At which strain along [0001] under uniaxial stress does the maximum zone-centre phonon frequency without LO shift of Si3N4 (P6_3/m) come to 1019 cm⁻¹, within 1 cm⁻¹? The search answers this with PBE calculations in VASP. Calculations are available only at -0.5, 0, +0.5 and +1 %.

At +0.5 %, the first run gives 1023 cm⁻¹. The value so far is above the target. The direction of change is not yet known. A second run at +1 % gives 1019 cm⁻¹. The tolerance is met. The search took two runs in total.